The aim of this part is to find the pressure at which the band gap of Sc2AlInO6 (R3) reaches 4.563 eV, to within 0.020 eV, using r2SCAN calculations in the unnamed plane-wave code. Only the settings 0, 2, 4 and 6 GPa were available for the runs.

Starting at 2 GPa, the calculation returns 4.615 eV. Since the value is too high and a single run cannot tell which direction to move in, a second run at 4 GPa was needed, and it gives 4.692 eV.

According to a straight line through the last two points, the target lies at about 0.6 GPa. The nearest setting that can be used is 0 GPa, which gives 4.533 eV. Neither 0 GPa nor 2 GPa meets the tolerance, although the target of 4.563 eV lies between their results and the two settings are neighbours. The closest result is 4.533 eV, from 0 GPa. Drawing a straight line between both results gives about 0.7 GPa for the target.